Target: a minimum direct gap of 3.13 eV ± 0.01 eV for LaAl2BiO6 (R32). The setting varied is biaxial strain in the (0001) plane, and each run is an r2SCAN calculation in the unnamed code. The available settings are limited to -1, 0, +1 and +2 %.

The search begins at +1 %, which yields 3.22 eV. This is too high, and a single run does not show which direction to take, so a second run is made at -1 %. It gives 3.42 eV. A straight line through the last two runs reaches the target at about +1.9 %. The nearest available setting is +2 %, which gives 3.12 eV. The value is accepted, being within the tolerance, and the search ends.